The density of LiLa2TaO6 (P2_1/c) should reach 7.405 g/cm³, within 0.020 g/cm³. The biaxial strain in the (001) plane needed for this is found by PBEsol calculations in VASP. Runs can be made at -2, -1, 0, +1 and +2 % and at no other settings.

We start at 0 % and obtain 7.339 g/cm³. Because stretching a crystal usually lowers its density, a value that is too low points to the next setting, -2 %. It gives 7.493 g/cm³. The last two runs, joined by a straight line, point to about -0.9 %. The nearest setting, -1 %, gives 7.416 g/cm³. The result is within tolerance, which ends the search after three runs.